What we want is the biaxial strain in the (0001) plane at which Mo2TeSe3 (P3m1) has a volume per atom of 21.874 Å³, give or take 0.040 Å³. To find it, we run rev-vdW-DF2 calculations in VASP 6.6.1. Here the choice is fixed in advance: a run is possible at -0.8, 0, +0.8 and +1.6 % and at no other setting.

We start at 0 % and get 21.624 Å³. So far the result is too low. We know that stretching a crystal usually gives it more volume. That points us to +1.6 %, which comes out at 22.160 Å³. If the change were linear, the target would be at about +0.75 %. Nearest to that is +0.8 %, and the run there gives 21.891 Å³. Here the result is inside the tolerance, and the search is done after three runs.